Band gap of Nb2O5 (Pmmn) as a function of biaxial strain in the (010) plane

The aim here is to find the biaxial strain in the (010) plane at which Nb2O5 (Pmmn) has a band gap of 2.74 eV, give or take 0.01 eV. Each run uses r2SCAN in VASP. Runs can be done only at 0, +0.75, +1.5 and +2.25 %, and at no other settings.

At 0 %, the first result is 2.70 eV. Run one used an extreme setting, and its value was too low. That leaves settings on one side only, and +1.5 % comes next, giving 2.78 eV. By a linear estimate from the last two points, the target sits at about +0.75 %. The run at +0.75 %, the closest available, gives 2.74 eV. That falls within tolerance, which finishes the search in three runs.